We ask at which share of I replaced by Cl the volume per atom of K2Na2I2O (I4/mmm) reaches 26.782 Å³, within 0.300 Å³. We answer this with MACE-MPA-0 calculations in MACE 0.3.16. Calculations are available only at 0, 25, 50, 75 and 100 %.

The first run, at 50 %, gives 29.403 Å³. The result lies above the target. A second run at 75 % is needed to find the direction. It yields 28.254 Å³. The last step approached the target without reaching it. We push on to 100 % and obtain 26.935 Å³. This is within the tolerance, so no further run is needed.

A complete list of runs, in order of execution, follows.

| share replaced (%) | volume per atom (Å³) |
|---|---|
| 50 | 29.403 |
| 75 | 28.254 |
| 100 | 26.935 |